Cu (fcc): finding the pressure that gives a chosen volume per atom

This section determines the pressure at which Cu (fcc) attains a volume per atom of 11.783 Å³, with a tolerance of 0.020 Å³. All runs use MEAM in LAMMPS 22 Jul 2025. The settings open to calculation are 0, 1.5, 3 and 4.5 GPa.

A first calculation at 1.5 GPa gives 11.672 Å³. At this stage the value is too low. Because pressure lowers the volume per atom, the search moves to 0 GPa. The result is 11.794 Å³. This value is close enough to the target of 11.783 Å³. No further run is needed. The exact target of 11.783 Å³ would lie at roughly 0.14 GPa, by interpolation between the runs.